The task is to find, among 13 films with (110) faces, one whose electron affinity is 4.19 eV to within 0.10 eV. Each candidate is calculated separately with MS2 in GPAW. Before these calculations, the structures had been relaxed with PBE. Earlier calculations give the band gap of each candidate, as listed in the table below.

```
candidate     crystal structure    film  band gap (eV)
Cs2GeF6(110)              Fm-3m   6.5 Å          6.516
AlCuTe2(110)              I-42d  10.8 Å          1.071
AlP(110)            zinc blende   9.7 Å          1.390
KCl(110)              CsCl type  16.3 Å          4.827
LiZnN(110)         half-Heusler  10.4 Å          0.525
ZnS(110)            zinc blende   9.6 Å          2.670
GaAs(110)           zinc blende   4.1 Å          1.694
PbTe(110)             rock salt  11.6 Å          0.404
LiGaS2(110)               I-42d  10.0 Å          3.168
Ga2SbP(110)              Pmn2_1  10.7 Å          1.075
GaP(110)            zinc blende  15.6 Å          1.402
ZrSnSe4(110)               Imma   8.2 Å          0.591
AlAs(110)           zinc blende  18.2 Å          1.284
```

Earlier results for films with (110) faces show that those with a larger band gap mostly have a smaller electron affinity. This guides the choice.

The first candidate is PbTe(110), with an electron affinity of 4.32 eV. The value exceeds the target, which points to a crystal with a larger band gap. ZrSnSe4(110) has 0.591 eV, and its calculation gives 5.49 eV. The result for ZrSnSe4(110) moved away from the target, against the rule of thumb, so the band gap is not all that counts. The search continues. To bring the value down, we pick a crystal whose band gap is larger: ZnS(110), at 2.670 eV. The result is 3.59 eV. A linear estimate based on the last two results points to a band gap of about 2.013 eV. We take GaAs(110), whose band gap of 1.694 eV is closest among those left, and get 3.72 eV. To bring the value up, we pick a crystal whose band gap is smaller: AlCuTe2(110), at 1.071 eV. The result is 4.10 eV. Its value matches the target of 4.19 eV within the tolerance, and the search stops after five runs.